The density of NaBiP2Se6 (P2_1) as a function of biaxial strain in the (001) plane

The aim of this series is to determine at which biaxial strain in the (001) plane the density of NaBiP2Se6 (P2_1) reaches 4.74 g/cm³, within 0.01 g/cm³. Calculations with MACE-MPA-0 in MACE 0.3.16 are used to answer this. It should be noted that results can be obtained only at -1, -0.5, 0, +0.5 and +1 %.

The initial run was made at +0.5 % and produced 4.67 g/cm³. It is established that stretching a crystal usually lowers its density. Given that the value so far is too low, the next setting to examine is 0 %, and its result is 4.69 g/cm³. On a straight-line estimate through the last two results, the target lies at about -1.25 %. The next run was therefore made at -1 %, the nearest possible setting, and gave 4.74 g/cm³. The run at -1 %, with 4.74 g/cm³, satisfies the target of 4.74 g/cm³. In total, three runs were made.

All of the runs discussed in this section are collected below in chronological order.

| strain (%) | density (g/cm³) |
|---|---|
| 0.5 | 4.67 |
| 0 | 4.69 |
| -1 | 4.74 |